Finding the pressure that gives BaO (rock salt) a chosen minimum direct gap

The question is which pressure brings the minimum direct gap of BaO (rock salt) to 1.456 eV, within 0.010 eV. Runs with LDA in SIESTA 5.4.2 are used to find it. Runs could be carried out at 0, 1.5, 3 and 6 GPa and at no other setting.

The first run, at 0 GPa, gives 1.743 eV. The first run was made at an extreme setting. Its result was too high. This left only the settings on one side as candidates. The next choice was 3 GPa, which gave 1.596 eV. The last two runs suggest, by a linear estimate, a setting of about 5.9 GPa. The closest available one is 6 GPa. It gives 1.458 eV. With this result, the target of 1.456 eV is met within the tolerance. The search is complete.